### Searching crystals that contain barium for a target static permittivity

Here the question is which of 10 crystals that contain barium gives a static permittivity of 34.5. A deviation of 1.0 is allowed. The static permittivity is calculated candidate by candidate, using PBE in VASP 6.6.1. We start from known values. Earlier calculations give the band gap of all candidates, listed here.

```
candidate      structure  band gap (eV)
Ba2HfO4           I4/mmm            3.5
BaZnNF            P4/nmm            1.6
BaCaTi4Pb2O12       Amm2            2.2
BaSc2B2O7            R32            4.2
BaIF              P4/nmm            4.0
Ba2ZrO4           I4/mmm            3.1
BaBrF             P4/nmm            4.9
BaClF             P4/nmm            5.4
BaSrTe2           P4/mmm            1.7
BaTiO3               R3m            2.6
```

The choice is guided by earlier results. In crystals that contain barium, the band gap and the static permittivity mostly move in opposite directions. A larger band gap points to a lower static permittivity. Start with BaSc2B2O7. The calculation gives 6.8. Too low. The next candidate needs a smaller band gap. That is BaZnNF, at 1.6 eV. Its result is 35.1. This is the crystal we were looking for.